The question is at which biaxial strain in the (001) plane the volume per atom of Mg3Cd2O5 (Immm) reaches 11.135 Å³, within 0.030 Å³. I answered it with PBEsol calculations in VASP. The choice is limited to 0, +1, +2 and +3 %, so any answer has to be one of those.

At 0 % the result is 10.904 Å³. At this point the result is too low. The physics helps here: stretching a crystal usually gives it more volume. So +2 % is the sensible next step, and it returns 11.186 Å³. Since 0 % and +2 % bracket the target, I tried +1 %, which lies between them. That gives 11.043 Å³. Neither +1 % nor +2 % is within the tolerance, although the target of 11.135 Å³ sits between their results and no setting lies between them. The closest result belongs to +2 %: 11.186 Å³. A linear estimate places the target at about +1.6 %.